I searched for the strain along [001] under uniaxial stress that gives CoNiCu2 (Pmm2) a mean nearest-neighbour distance of 2.476 Å, accepting a deviation of 0.001 Å. All runs used PBE with SIESTA 5.4.2. Runs are possible at 0, +0.5, +1 and +1.5 % and at no other settings.

At 0 %, the calculation gives 2.488 Å. Since the starting point was an extreme setting and the result was too high, the search can only move in one direction. The next candidate is +1 %, and it yields 2.480 Å. Linearly, the target would be reached at about +1.50 %. The nearest setting available is +1.5 %, and it yields 2.476 Å. That is close enough to the target of 2.476 Å, and the search concludes after three runs.